For Ti2MnSnO6 (R3), the biaxial strain in the (0001) plane is to be found at which the density equals 5.35 g/cm³ within 0.01 g/cm³. Runs are made with PBEsol in GPAW 26.7.0. No settings other than -1, 0, +1 and +2 % are available for runs.

The initial run is carried out at +2 % and gives 5.23 g/cm³.

The current value being too low, the next setting is taken on the side indicated by the fact that stretching a crystal usually lowers its density. At +1 %, 5.29 g/cm³ is found.

On a straight line through the last two results the target lies near 0.0 %. This is approximated by 0 %, which gives 5.35 g/cm³.

The tolerance is met, and no further runs are needed. In all, three runs were made.